### Finding the biaxial strain in the (0001) plane that gives SiC (P-6m2) the wanted minimum direct gap

I looked for the biaxial strain in the (0001) plane at which SiC (P-6m2) has a minimum direct gap of 1.82 eV, within 0.01 eV. The runs used rev-vdW-DF2 in Quantum ESPRESSO 7.5. Keep in mind that the settings are limited to -1.5, -1, -0.5 and 0 %.

At -1 %, the result was 1.92 eV.

The value was too high. With one point I didn't know the direction, so I tried 0 %. That gave 1.82 eV. This lies within the tolerance of the target. The search took two runs.